We look for the share of O replaced by N at which the lattice parameter b of PtRu3O8 (Cmmm) reaches 6.435 Å within 0.002 Å, and answer this with SevenNet-l3i5 calculations in SevenNet 0.13.0. Calculations are possible at 0, 3.12, 6.25 and 12.5 % and at no intermediate or further settings.

A first calculation at 12.5 % gives 6.464 Å. A first result above the target at the outermost setting leaves only one direction open. The search therefore turns to 6.25 % and finds 6.451 Å. This moves toward the target without reaching it, so the next run lies further on, at 3.12 %. It gives 6.435 Å. With this value inside the tolerance, no further run is needed.

The runs described so far appear in the following table in the order of their completion.

```
share replaced (%)  b (Å)
12.5                6.464
6.25                6.451
3.12                6.435
```